## Si (diamond): share of Si replaced by Ge required for a target volume per atom

For Si (diamond), the share of Si replaced by Ge giving a volume per atom of 22.7 Å³ within 0.1 Å³ is located with Tersoff calculations in LAMMPS 22 Jul 2025. The accessible settings are limited to 0, 25, 50, 75 and 100 %.

We start at 50 %, which gives 21.3 Å³.

This is too low, and one run does not show which way to go, so a second run is made at 100 %. It gives 22.6 Å³.

The result matches the target of 22.7 Å³ within tolerance, and no further runs are needed.